Which of 10 crystals that contain lanthanum has a Fermi velocity of 6.8 ×10⁵ m/s, within 0.2 ×10⁵ m/s? The Fermi velocity is calculated for one candidate at a time with AM05 in SIESTA 5.4.2.

Earlier calculations give the mean nearest-neighbour distance of each candidate, as listed below.

```
candidate   structure  mean nearest-neighbour distance (Å)
LaSb        rock salt                                3.233
LaZn        CsCl type                                3.195
SrLa        CsCl type                                3.798
SrLa             Cmmm                                3.742
LaS         rock salt                                2.918
LaSe        rock salt                                3.031
LaSn3      Cu3Au type                                3.368
La2AuPt          Amm2                                3.053
LaTe        rock salt                                3.204
LaHg        CsCl type                                3.318
```

Earlier results for crystals that contain lanthanum show that those with a larger mean nearest-neighbour distance mostly have a lower Fermi velocity. This rule guides the choice of the next candidate.

We start with SrLa (Cmmm), which gives 2.5 ×10⁵ m/s. This is too low, so the next candidate should have a smaller mean nearest-neighbour distance. We take LaSe, whose mean nearest-neighbour distance is 3.031 Å. It gives 6.9 ×10⁵ m/s. This crystal meets the target of 6.8 ×10⁵ m/s within the tolerance. The search ends here, after two runs.